A screen of crystals that contain lithium for a chosen minimum direct gap

Among 14 crystals that contain lithium, we looked for one with a minimum direct gap of 5.80 eV, within 0.20 eV. The minimum direct gap was calculated with HSE06@PBE in GPAW 26.7.0, candidate by candidate. We did not relax the structures here. That had been done earlier with PBEsol.

The mean atomic mass did not need calculating. It was known for all candidates, as follows.

\begin{tabular}{lrr}
\hline
candidate & structure & mean atomic mass (u) \\
\hline
CsLiNb2O6 & R32 & 42 \\
LiZnPO4 & I-4 & 24 \\
Li2GePbS4 & I-4 & 53 \\
Li4YSbO6 & C2 & 28 \\
LiAsSe2 & C2/m & 60 \\
Li2Si2O5 & Ccc2 & 17 \\
LiC & I4\_1/acd & 9 \\
CaLi2SiO4 & I-42m & 18 \\
Li2MoO4 & spinel & 25 \\
CsLiSe2 & P6\_3/mmc & 74 \\
Li2Ge2O5 & Ccc2 & 27 \\
Li2Mg2CS & P4mm & 18 \\
LiTaGeO5 & C2/c & 43 \\
K3Li3AsP & R3m & 31 \\
\hline
\end{tabular}

Earlier results for crystals that contain lithium showed a pattern. Those with a higher mean atomic mass mostly had a smaller minimum direct gap. This guided the choice.

1. The first candidate was CsLiSe2. Its minimum direct gap came out as 2.35 eV.
2. That was too low. So a crystal with a lower mean atomic mass came next: LiTaGeO5, with 43 u. It gave 5.78 eV.

That result lay within the tolerance. This was the crystal looked for, found after two runs.